The question is at which pressure the volume per atom of Y3Si6N11 (P4bm) reaches 11.22 Å³, within 0.04 Å³. I answered it with r2SCAN calculations in VASP. Only the following settings are available for the runs: 0, 3, 6, 9 and 12 GPa.

I started at 0 GPa, which gives 11.88 Å³. The value so far is too high. Since pressure lowers the volume per atom, the next setting to try is 3 GPa, and that gives 11.65 Å³. A straight line through the last two runs reaches the target at about 8.6 GPa. The nearest available setting is 9 GPa, which gives 11.23 Å³. That is within the tolerance, so the search stops here.